Share of Si replaced by Ge as a means of fixing the lattice parameter b of ZrTiSi2 (Pmn2_1)

This experiment determines, with LDA in CP2K, the share of Si replaced by Ge at which ZrTiSi2 (Pmn2_1) has a lattice parameter b within 0.0010 Å of 6.6730 Å. Only the settings 0, 6.25, 12.5 and 25 % are available for the calculations.

First setting: 25 %. Result: 6.6953 Å.

The first run used an end setting of the range and its result was too high, so only settings on one side remain. The next is 6.25 %, which gives 6.6688 Å.

The target therefore lies between the results at 6.25 % and 25 %, so the next run is at 12.5 %, between the two. It gives 6.6723 Å.

That lies within the tolerance, and no further runs are needed.

Interpolation between runs: exactly 6.6730 Å at about 12.88 %.